The goal is to find, among 10 crystals of two elements, a crystal with a band gap of 1.1 eV. A deviation of 0.1 eV is accepted. The band gap of each candidate is computed separately with PBE in VASP 6.6.1. Structural relaxation was done separately, using r2SCAN. The following table gives the mean atomic mass of all candidates. These values were available before the search.

\begin{tabular}{lr}
\hline
candidate & mean atomic mass (u) \\
\hline
CaAu3 (I4/mmm) & 157.75 \\
Al4Cu15 (P4/mmm) & 55.85 \\
CaTe2 (Pa-3) & 98.43 \\
Ge5Sn3 (Pm) & 89.91 \\
Ta2O5 (I4/mmm) & 63.13 \\
InP (wurtzite) & 72.90 \\
AuPd (Imma) & 151.69 \\
GeO2 (Pbcn) & 34.88 \\
K2O (antifluorite) & 31.40 \\
TaC (rock salt) & 96.48 \\
\hline
\end{tabular}

The choice of candidates follows a trend seen in earlier results for crystals of two elements. In these, a higher mean atomic mass usually comes with a smaller band gap.

1. We start with Ge5Sn3. The calculation gives 0.0 eV.
2. Too low, so we move to a lower mean atomic mass. The candidate is GeO2, at 34.88 u. The calculation yields 2.0 eV.
3. A straight line through the last two results puts the target at a mean atomic mass of about 59.64 u. Of the crystals left, Ta2O5 comes nearest with 63.13 u, and it gives 1.7 eV.
4. Too high, so we move to a higher mean atomic mass. The candidate is InP, at 72.90 u. The calculation yields 0.7 eV.

The search ends here without a match. The results so far and the search rule place the wanted crystal at a mean atomic mass between 63.13 u and 72.90 u. None of the untried candidates has a mean atomic mass in that range. The closest result was that of InP, at 0.7 eV.